This section finds the pressure at which the band gap of MgSn5O6 (Pm) comes to 0.731 eV, within 0.030 eV, using calculations with LDA in Quantum ESPRESSO 7.5. The calculations start from structures that had already been relaxed with r2SCAN+D3(BJ). Calculations are available only at 0, 2.5, 5 and 7.5 GPa.

The search begins at 0 GPa, which gives 0.953 eV. The search began at the end of the range of settings, where the result came out too high. This leaves settings on one side only. With 2.5 GPa the calculation gives 0.726 eV. This meets the target of 0.731 eV within the tolerance, which ends the search.